# The thickness of a film with (100) faces that gives TiWO5 (Pmn2_1) a chosen minimum direct gap

At what thickness of a film with (100) faces does TiWO5 (Pmn2_1) have a minimum direct gap of 2.35 eV, within 0.05 eV? PBE runs in VASP are used to find out. Runs are possible only at 3.8, 5.7, 7.6 and 9.5 Å.

The first run, at 9.5 Å, gives 1.60 eV.

Already at an end of the range, the first run gave a value that is too low. That leaves settings on one side only. Next is 7.6 Å, which gives 2.34 eV.

That meets the target: 7.6 Å, with 2.34 eV, after two runs.